The question is at which pressure the density of Sc2AlIn3N6 (P1) reaches 5.28 g/cm³, within 0.01 g/cm³. I approached it with SevenNet-0 calculations in SevenNet. The available settings are limited to 0, 2.5, 5 and 7.5 GPa, so the answer has to be taken from among these.

At 0 GPa, the calculation gives 5.19 g/cm³.

Because pressure raises the density, and the current value is too low, the appropriate next step is 2.5 GPa. The run there gives 5.28 g/cm³. This lies within the tolerance, so the search ends here.